Goal: find the strain along [001] under uniaxial stress at which SiGeO4 (Cmmm) has a minimum direct gap of 3.095 eV, within 0.020 eV. We use PBEsol calculations in GPAW 26.7.0. Values are available at -2, -1, 0, +1 and +2 %. Other settings have no entries.

The first run, at 0 %, gives 2.898 eV.

The result is below the target. A second run at -2 % shows the direction. It gives 3.099 eV.

This matches the target of 3.095 eV within the tolerance. The search stops after two runs.

By interpolation between the runs, the value 3.095 eV lies at about -1.96 %.